Searching crystals of space group I4/mmm for a target transverse speed of sound

This search covers 9 crystals of space group I4/mmm. The goal is a transverse speed of sound of 3.1 km/s within 0.1 km/s, and candidates are calculated one after another using PET-OMat-S in UPET 0.3.1.

From earlier calculations, the mean nearest-neighbour distance of each candidate is already known:

```
candidate  mean nearest-neighbour distance (Å)
Cu2PbS2                                  2.552
HfCr2N3                                  2.042
VCo2Si2                                  2.321
Nb2Cr2C3                                 2.068
Co2NiMo2                                 2.528
Hf4NbN5                                  2.235
HfTi2CN2                                 2.123
TiAl2Co2                                 2.535
VCu8                                     2.560
```

Earlier results for crystals of space group I4/mmm show that those with a larger mean nearest-neighbour distance mostly have a lower transverse speed of sound. We use this to guide the choice of the next candidate.

The first candidate is Co2NiMo2, and its transverse speed of sound comes out at 2.5 km/s. Too low. We move to a crystal with a smaller mean nearest-neighbour distance, namely VCo2Si2 (2.321 Å), which gives 3.2 km/s. This crystal meets the target of 3.1 km/s within the tolerance, so it is the one we were looking for, found after two runs.